Among 11 crystals that contain silicon, we look for a minimum direct gap of 2.3 eV, within 0.2 eV, and run SCAN in VASP 6.6.1 on one candidate at a time. The crystal structures stem from an earlier PBEsol relaxation.

The known mean atomic mass of all candidates appears in the table below.

\begin{tabular}{lrr}
\hline
candidate & structure & mean atomic mass (u) \\
\hline
CaSiO3 & R-3c & 23.2 \\
Mg2SiO4 & P-3m1 & 20.1 \\
Si7Ge & R3m & 33.7 \\
SiGe3O8 & P2/m & 31.2 \\
Si5GeC6 & P3m1 & 23.8 \\
SiGe2SnO8 & Cmm2 & 35.0 \\
Si6Ge7Sn & R3 & 56.8 \\
Mg2SiGeO6 & R3 & 24.5 \\
Si5Ge & P3m1 & 35.5 \\
Hf3SiO8 & P2/m & 57.6 \\
SiGePb2O8 & Pm & 53.6 \\
\hline
\end{tabular}

The choice follows a trend in earlier results for crystals that contain silicon: a higher mean atomic mass usually comes with a smaller minimum direct gap.

Mg2SiGeO6 comes first and gives 5.4 eV. Too high. The next candidate, Si6Ge7Sn, has a higher mean atomic mass (56.8 u) and yields 1.6 eV. From a linear estimate, the target lies at a mean atomic mass of about 50.9 u. Among the candidates left, SiGePb2O8 is closest with 53.6 u, giving 0.4 eV. Contrary to the rule of thumb, SiGePb2O8 takes the value further from the target. The mean atomic mass alone does not decide the outcome, and we continue. Since the value lies below the target, we choose a lower mean atomic mass and calculate SiGe2SnO8 (35.0 u), which gives 2.4 eV. That matches the target of 2.3 eV, and the search stops after four runs.